Using PET-MAD-S 1.6 in UPET, we calculate the density of candidates from a set of 11 crystals of three elements, one at a time, until one lies within 0.200 g/cm³ of 12.462 g/cm³. Each candidate comes with a known mean atomic mass, listed below.

\begin{tabular}{lrr}
\hline
candidate & structure & mean atomic mass (u) \\
\hline
Al3SbN2 & Imm2 & 38.5 \\
LaPt2Sn & P4/mmm & 161.9 \\
NbAlRu2 & Heusler & 80.5 \\
Ti4CN3 & Cmmm & 30.7 \\
GaNi2Sb & Pmn2\_1 & 77.2 \\
BaSrBi & I4/mmm & 144.6 \\
Ti2SiSn & Pmn2\_1 & 60.6 \\
GaIn3As4 & Cm & 89.2 \\
LiNO3 & R-3c & 13.8 \\
AlIn5N6 & P3m1 & 57.1 \\
ZnAgP & half-Heusler & 68.1 \\
\hline
\end{tabular}

Earlier results for crystals of three elements show that those with a higher mean atomic mass mostly have a higher density. We use this to guide the choice.

Our first candidate, Ti2SiSn, gives a density of 5.696 g/cm³.

We are below the target. The next crystal, LaPt2Sn, has a higher mean atomic mass (161.9 u) and gives 12.550 g/cm³.

This is the one we were looking for, found after two runs.